Finding the strain along [100] under uniaxial stress at which AlGaPN (Pmm2) reaches a given volume per atom

The problem is to find the strain along [100] under uniaxial stress at which the volume per atom of AlGaPN (Pmm2) reaches 15.406 Å³, within 0.006 Å³. Calculations with MACE-MPA-0 in MACE are used to answer it. Only the settings -1, -0.5, 0, +0.5 and +1 % may be used for runs. Intermediate values are not accessible.

We begin at 0 %, which yields 15.345 Å³.

Because stretching a crystal usually gives it more volume, a result that is too low tells us on which side of the current setting to look. The next run uses +1 % and yields 15.405 Å³.

The result therefore meets the target within the tolerance. In total, two runs were needed.